Which of 11 crystals of three elements has a minimum direct gap of 3.4 eV, within 0.2 eV? I calculate the minimum direct gap with r2SCAN in VASP, one candidate at a time. All calculations start from structures relaxed with another method, LDA.

For each candidate I already have the mean atomic mass, shown in the table below.

| candidate | structure | mean atomic mass (u) |
|---|---|---|
| Pb5SeS4 | I4/mmm | 124 |
| MgSiN2 | Pna2_1 | 20 |
| ScAlO3 | R3c | 24 |
| MgZnO2 | R3m | 30 |
| ZrTi3O8 | C2/m | 30 |
| SiSe2O6 | P2_1/c | 31 |
| In2Si2O7 | C2/m | 36 |
| HfTiO4 | Pc | 48 |
| LiBiO3 | R-3c | 53 |
| SiGeO4 | C2 | 27 |
| KGaF4 | I-4m2 | 31 |

Among crystals of three elements, earlier results show that a higher mean atomic mass mostly comes with a smaller minimum direct gap. So I use the mean atomic mass to decide which candidate to try. My first calculation is for KGaF4, which gives 6.3 eV. I need a lower value, so I go to a crystal with a higher mean atomic mass. For LiBiO3, with 53 u, I get 1.2 eV. A straight line through the last two results puts the target at a mean atomic mass of about 44 u. Of the candidates left, HfTiO4 comes nearest (48 u), and it gives 3.5 eV. This is the crystal I was after, which ends the search.